For Nb3Sb (Pm-3n), the question is which pressure yields a mean nearest-neighbour distance of 2.7241 Å, within 0.0020 Å. The answer is sought through MACE-MPA-0 calculations performed with MACE. Calculations are available only at the following settings: 0, 3, 6 and 9 GPa.

The search begins at 0 GPa, which gives 2.7384 Å. At this stage the result is too high. It is known that pressure usually brings the atoms closer together. The search therefore moves to 6 GPa, where the value is 2.7125 Å.

A straight line through the last two runs reaches the target at about 3.3 GPa. The nearest available setting, 3 GPa, gives 2.7249 Å. This meets the target within the tolerance. The search concludes after three runs.